The aim here is to find the pressure at which the density of AlB7N8 (Imm2) reaches 2.520 g/cm³ within 0.010 g/cm³, using LDA calculations in CP2K. Runs are available at 0, 1.5, 3 and 6 GPa and at no other settings, which means the setting in question can only be one of these.

A first calculation at 0 GPa yields 2.418 g/cm³.

It is known that pressure raises the density. With the current value too low, this pointed the search toward 3 GPa, and the run there gave 2.598 g/cm³.

From a straight line through the last two runs, the target should be reached at about 1.7 GPa. The next run is therefore made at 1.5 GPa, the nearest setting available, and gives 2.521 g/cm³.

Since the value is within the tolerance, the search ends at this run, having used three runs in total.

For reference, the runs discussed so far are listed below in chronological order.

```
pressure (GPa),density (g/cm³)
0,2.418
3,2.598
1.5,2.521
```